At what share of Zn replaced by Cd does ZnO (zinc blende) have a bulk modulus of 122 GPa, to within 2 GPa? I find out with calculations in SevenNet, using SevenNet-l3i5. Calculations can be done at 0, 25, 50, 75 and 100 % and at no other settings.

I start at 75 % and obtain 107 GPa. Too low. To find the direction I need a second point, and at 100 % I obtain 100 GPa.

From the last two runs, a straight line points to about 21 %. At 25 %, the nearest available setting, the result is 122 GPa. With this value inside the tolerance, the search is complete after three runs.

The following table collects the runs I have described, kept in the order I ran them.

| share replaced (%) | bulk modulus (GPa) |
|---|---|
| 75 | 107 |
| 100 | 100 |
| 25 | 122 |